To find the share of B replaced by Al that gives BN (single layer) a mean nearest-neighbour distance of 1.8009 Å (within 0.0200 Å), I ran SevenNet with SevenNet-0 at several settings. The calculations can only be done at 0, 25, 50, 75 and 100 %, so those are the values to pick from.

The starting point was 0 %, which gave 1.4466 Å. The value from the first run was too low, and that run already used an extreme setting. So the search can only go one way. 50 % comes next and gives 1.5344 Å.

Still short of the target, though the direction was right. I tried 75 % next. The result was 1.6264 Å. The value moved the right way but didn't get there. So I pushed on to 100 %, which gave 1.7992 Å. This lies within the tolerance of the target. The search took four runs.

Here are all the runs, in the order I made them.

| share replaced (%) | mean nearest-neighbour distance (Å) |
|---|---|
| 0 | 1.4466 |
| 50 | 1.5344 |
| 75 | 1.6264 |
| 100 | 1.7992 |